At which pressure does the minimum direct gap of AlIn2As2P (Cm) reach 1.1 eV, to within 0.1 eV? Calculations with PBE in GPAW answer the question. The available runs cover 0, 2, 4 and 8 GPa and nothing in between.

Starting from 0 GPa, the calculation gives 0.5 eV.

The search began at one boundary of the settings, where the value proved too low. Moving to the only side left, it tries 4 GPa and finds 0.8 eV.

A linear estimate based on the last two runs lands at about 8.0 GPa, so the next run uses 8 GPa, the nearest available setting. It gives 1.1 eV.

This lies close enough to the target to end the search.

For reference, the runs appear below in the sequence in which they were made.

```
pressure (GPa)  minimum direct gap (eV)
0                                   0.5
4                                   0.8
8                                   1.1
```